Calculations with PET-OMat-S in UPET were made one candidate at a time to find which of 14 crystals of space group R3 that contain oxygen had a longitudinal speed of sound of 5.5 km/s, with a tolerance of 0.1 km/s.

The values of the mean atomic mass, known in advance for each candidate, are collected below.

```
candidate,mean atomic mass (u)
TiAl2BiO6,41
Al2CoNiO6,27
Sc2TiBiO6,44
CrCuGe2O6,36
Li2TaAsO6,37
ZrFe2PbO6,51
InCo3O6,39
HfFe2PbO6,59
Al2FeBiO6,41
TiFe2BiO6,46
Ti2MnPbO6,45
LuFeBi2O6,74
TiFe2PbO6,46
FeRuSb2O6,50
```

Previous results had indicated that, among crystals of space group R3 that contain oxygen, a higher mean atomic mass usually meant a lower longitudinal speed of sound, and candidates were chosen with this in view. For FeRuSb2O6, the first candidate, the longitudinal speed of sound was 3.3 km/s. As the value was below the target, CrCuGe2O6 was calculated next, having a lower mean atomic mass, 36 u. It gave 6.8 km/s. Since the result was too high, the search moved to TiFe2BiO6, a crystal with a higher mean atomic mass of 46 u. Its value was 5.5 km/s. This crystal was therefore the one sought, and the search ended after three runs.